Finding the biaxial strain in the (001) plane at which PtRu (P4/mmm) has the required volume per atom

For PtRu (P4/mmm), the biaxial strain in the (001) plane that gives a volume per atom of 13.71 Å³, within 0.02 Å³, is sought here with LDA in GPAW. Calculations can be carried out only at the following settings: -1.6, -0.8, 0, +0.8 and +1.6 %.

The search starts at 0 %, which gives 13.82 Å³. It is known that stretching a crystal usually gives it more volume. With the current value too high, the search moves to -0.8 %, and the run returns 13.72 Å³. The search is complete, since this value is within the tolerance.